The question here is simple: which share of Mo replaced by V gives ReMo3S8 (single layer) a mean nearest-neighbour distance of 2.3658 Å, to within 0.0030 Å? We answer it step by step with rev-vdW-DF2 calculations in CP2K. You cannot pick any setting you like, though. A run can be carried out at 0, 33.3, 66.7 and 100 % only.

A first run at 33.3 % returns 2.3782 Å. This is above the target. To see which way to move, we need a second run, so we try 100 % and get 2.3528 Å. The last two runs define a straight line, which crosses the target near 66 %. The closest setting on offer is 66.7 %. It gives 2.3640 Å. The result is close enough to the target value of 2.3658 Å, so no further runs are needed.